### Search over strain along [100] under uniaxial stress for a target minimum direct gap of Sn2SeS3 (Imm2)

The aim is to find the strain along [100] under uniaxial stress at which Sn2SeS3 (Imm2) has a minimum direct gap of 0.74 eV, within 0.02 eV. Each run is a PBEsol calculation in GPAW. The available settings are -2.4, -1.2, 0, +1.2 and +2.4 %, and runs at any other setting are not possible.

The first run, at 0 %, gives 0.60 eV.

This is under the target. A second point is needed to see which way to move, so the next run is at +2.4 %: 0.75 eV.

This matches the target within tolerance. Two runs in total.